The question here is at which share of Si replaced by C the longitudinal speed of sound of Si (diamond) reaches 18.3 km/s, within 0.5 km/s. We answer it with PBEsol calculations in VASP. The calculations are restricted to the following settings: 0, 12.5, 50, 75 and 100 %.

A first calculation at 0 % gives a value of 8.7 km/s. The starting setting was at one end of the range, and the value it produced is too low. This leaves only settings on one side to try. We therefore continue with 12.5 %, which yields 9.0 km/s.

Since the result is closer but still short of the target, we continue to 50 %, which yields 12.1 km/s. The change was in the right direction but too small, so we go on to 100 % and obtain 18.0 km/s. This lies within the tolerance, which completes the search.

The runs are gathered below in the order they were performed.

\begin{tabular}{lr}
\hline
share replaced (\%) & longitudinal speed of sound (km/s) \\
\hline
0 & 8.7 \\
12.5 & 9.0 \\
50 & 12.1 \\
100 & 18.0 \\
\hline
\end{tabular}